Candidates: 12 crystals of space group Cm. Target band gap 3.588 eV ± 0.090 eV. One calculation per candidate, PBE, Quantum ESPRESSO. Relaxation was done separately, with PBEsol. Table of candidates with mean atomic mass, known in advance:

| candidate | mean atomic mass (u) |
|---|---|
| Sc2GaN3 | 33.61 |
| BaMoAsPO8 | 38.93 |
| GaAlSb2 | 85.06 |
| ZrHfN2O | 62.75 |
| Al2InN3 | 35.13 |
| Mn3TlAuO8 | 53.40 |
| Ta2As3P | 102.94 |
| Ni8Si5Ge3 | 51.74 |
| BaSrTi2O6 | 41.67 |
| Al2SiGeO7 | 24.24 |
| YGaN2 | 46.66 |
| SiSn | 73.40 |

The choice of candidates relies on earlier results for crystals of space group Cm, in which a higher mean atomic mass has mostly come with a smaller band gap.

Start with Al2InN3: 1.680 eV. Below target, so lower mean atomic mass next: Al2SiGeO7, mean atomic mass 24.24 u, gives 3.595 eV. This is the crystal sought. Search closed.